Na3P (P6_3/mmc): finding the share of Na replaced by K that gives a chosen volume per atom

This section determines the share of Na replaced by K at which Na3P (P6_3/mmc) attains a volume per atom of 26.56 Å³, with a tolerance of 0.60 Å³. All runs use SevenNet-0 in SevenNet. The settings open to calculation are 0, 16.7, 66.7, 83.3 and 100 %.

A first calculation at 83.3 % gives 34.15 Å³. The result lies above the target. A single run cannot reveal the trend, so the next run is at 66.7 %. The value there is 32.48 Å³. A further step in the same direction is needed. The run at 16.7 % gives 26.39 Å³. The result falls within the tolerance around the target. The search is complete after three runs. The exact target of 26.56 Å³ would lie at roughly 18.1 %, by interpolation between the runs.